Selection of crystals that contain lithium by transverse speed of sound

Among 11 crystals that contain lithium, a crystal with a transverse speed of sound of 3.143 km/s within 0.100 km/s is sought. The transverse speed of sound is obtained for one candidate after another from SevenNet-l3i5 calculations in SevenNet 0.13.0. The mean atomic masses of the candidates are known beforehand and are tabulated below.

| candidate | mean atomic mass (u) |
|---|---|
| NaLiAl2O4 (C2/m) | 18.5 |
| Li2PbTeO6 (R3) | 44.5 |
| NaLiTi4O6 (P-3m1) | 26.4 |
| LiMgF3 (cubic perovskite) | 17.6 |
| Li2NbAsO6 (R3) | 27.8 |
| Li2S (P6_3/mmc) | 15.3 |
| Li2NbVO6 (P4/m) | 25.4 |
| Sr3LiSbO6 (R-3c) | 44.3 |
| NaLiCu2O4 (P-1) | 27.6 |
| Sr4Li4Al3Sn (P3m1) | 48.2 |
| CsLiWO4 (F-43m) | 55.4 |

Among crystals that contain lithium, a higher mean atomic mass has in earlier results mostly gone with a lower transverse speed of sound. The choice of candidates is guided accordingly.

For CsLiWO4, the first candidate, the calculated transverse speed of sound is 1.665 km/s. To raise the result, the next crystal has a lower mean atomic mass: Li2NbAsO6, at 27.8 u. Its calculation gives 2.809 km/s. Using a linear estimate from the last two results, the target corresponds to a mean atomic mass of about 19.7 u. NaLiAl2O4 is closest with 18.5 u, and its calculation yields 5.078 km/s. From a straight line through the previous two results, the target should lie at a mean atomic mass of about 26.4 u. The nearest remaining crystal, NaLiTi4O6 at 26.4 u, gives 3.080 km/s. This is the crystal that was sought, and the search ends.